**Target lattice parameter a of Hf3Si3N8 (Imm2): search over pressure**

Which pressure gives Hf3Si3N8 (Imm2) a lattice parameter a of 5.652 Å, within 0.005 Å? This is determined with r2SCAN in VASP 6.6.1. The settings open to calculation are 0, 4, 8 and 16 GPa, and no others.

First run at 0 GPa: 5.706 Å. So far the result is too high, and because pressure usually shortens the lattice parameters, the search moves to 8 GPa: 5.654 Å. The result is within the tolerance, and the search stops.